I want the isotropic strain at which the energy above the undeformed crystal of AlN (wurtzite) reaches 20 meV/atom, within 2 meV/atom. I calculate it with LDA in the unnamed code. The available settings are +0.6, +1.2, +1.8, +2.4 and +3 %, and nothing in between.

At +2.4 % the result is 33 meV/atom.

I need to correct a value that is too high. Given that the energy rises as the crystal is deformed further, the setting to try is +1.8 %. It yields 19 meV/atom.

This is close enough to 20 meV/atom. The search ends after two runs.